## Finding the share of Ba replaced by Cd that gives BaO (rock salt) a target mean nearest-neighbour distance

For BaO (rock salt), we look for the share of Ba replaced by Cd that gives a mean nearest-neighbour distance of 2.737 Å within 0.020 Å, using PBE calculations in VASP 6.6.1. We restrict the calculations to the settings 0, 25, 50, 75 and 100 %, since the setup admits no others.

We begin with a run at 0 %. It gives 2.807 Å. The first run uses the outermost setting and returns a value that is too high, so every remaining candidate lies on one side of it. The next run uses 50 % and gives 2.620 Å. The last two runs define a line that meets the target at roughly 19 %. We take the nearest setting, 25 %, and get 2.732 Å. The result meets the target of 2.737 Å within the tolerance, so the search stops here.